There are 11 crystals of space group Amm2 that contain platinum to choose from. We want one whose density of states near the Fermi level is 0.48 states/eV per atom, to within 0.02 states/eV per atom. The density of states near the Fermi level is calculated for each candidate in turn, with VASP at the r2SCAN level. The table below shows the mean nearest-neighbour distance for each candidate. These values come from earlier calculations.

| candidate | mean nearest-neighbour distance (Å) |
|---|---|
| Ni2Pd3PtSi3 | 2.3934 |
| La2Zn3Pt3 | 2.7199 |
| PdPtSi | 2.4467 |
| La2Cd3Pt3 | 2.9060 |
| La2Hg3Pt3 | 2.9121 |
| Nb2PtW | 2.7555 |
| ZrNbPt2 | 2.7372 |
| Pd2Pt3RuSi3 | 2.4245 |
| PtWMo2 | 2.7859 |
| TiPtSi4 | 2.5589 |
| PdPt5SiGe2 | 2.4867 |

Earlier results for crystals of space group Amm2 that contain platinum show a trend. Those with a larger mean nearest-neighbour distance mostly have a higher density of states near the Fermi level. We use this to guide the choice. The first candidate is Nb2PtW. Its density of states near the Fermi level comes out as 0.96 states/eV per atom. The result is above the target. The next candidate should have a smaller mean nearest-neighbour distance. We take Ni2Pd3PtSi3, whose mean nearest-neighbour distance is 2.3934 Å, and get 0.23 states/eV per atom. A linear estimate from the last two points suggests a mean nearest-neighbour distance near 2.5174 Å. The closest remaining crystal is PdPt5SiGe2, at 2.4867 Å. The result is 0.21 states/eV per atom. PdPt5SiGe2 went the wrong way. The mean nearest-neighbour distance alone does not decide the outcome. Since the value is too low, we look for a larger mean nearest-neighbour distance. La2Zn3Pt3 has 2.7199 Å. It gives 0.52 states/eV per atom. Since the value is too high, we look for a smaller mean nearest-neighbour distance. TiPtSi4 has 2.5589 Å. It gives 0.47 states/eV per atom. This crystal meets the target of 0.48 states/eV per atom within the tolerance. We stop here, after five runs.